One of 9 films with (010) faces with an ionisation energy of 4.515 eV, within a tolerance of 0.050 eV, is sought. The candidates are calculated in turn with PBEsol, using GPAW 26.7.0. Values of the band gap are available from earlier calculations for all candidates and are summarised in the following table.

\begin{tabular}{lrrr}
\hline
candidate & crystal structure & film & band gap (eV) \\
\hline
GeSnTeSe(010) & Cm & 8.4 Å & 0.5 \\
HfSnS3(010) & Pnma & 3.7 Å & 2.0 \\
InCdAgSe3(010) & Cm & 4.3 Å & 1.4 \\
Na2Ag3Cl5(010) & C2/m & 3.9 Å & 2.7 \\
ZnCd2Te2Se(010) & Imm2 & 6.6 Å & 1.2 \\
Zn2Cd2TeSe3(010) & Cm & 10.5 Å & 1.4 \\
GeSnTe2(010) & Cm & 6.5 Å & 0.3 \\
AlGa4InAs6(010) & Cm & 6.1 Å & 0.2 \\
Sn3Te2Se(010) & C2/m & 13.1 Å & 0.3 \\
\hline
\end{tabular}

Among films with (010) faces, earlier results indicate that the ionisation energy is mostly higher where the band gap is larger. The candidates are selected with this in mind.

As the first candidate, Na2Ag3Cl5(010) is taken. Its ionisation energy comes out as 5.663 eV.

Since the value exceeds the target, a candidate with a smaller band gap is chosen, namely ZnCd2Te2Se(010) (1.2 eV). The calculation yields 5.168 eV.

To lower the result, a crystal with a smaller band gap is required, and Sn3Te2Se(010), with 0.3 eV, is selected. It gives 4.423 eV.

If the last two results are joined by a straight line, the target corresponds to a band gap of about 0.4 eV. Among the remaining crystals, GeSnTeSe(010), at 0.5 eV, lies nearest. It yields 4.534 eV.

With this, the crystal that was sought has been found.